At which pressure does HfTi2GeO8 (P422) attain a lattice parameter a of 4.95 Å (tolerance 0.01 Å)? This is addressed with PBE calculations performed in VASP. Calculations are available only at the following settings: 0, 5, 10, 15 and 20 GPa.

Starting at 15 GPa, the calculation returns 4.88 Å. The current value is too low. Since pressure usually shortens the lattice parameters, the next run uses 10 GPa and gives 4.92 Å. Taking the last two results as linear gives about 6.2 GPa for the target. The nearest available setting is 5 GPa, with 4.95 Å. This meets the target of 4.95 Å within tolerance, and the search stops.

The runs, in chronological order, are summarized in the following table.

```
pressure (GPa)  a (Å)
15               4.88
10               4.92
5                4.95
```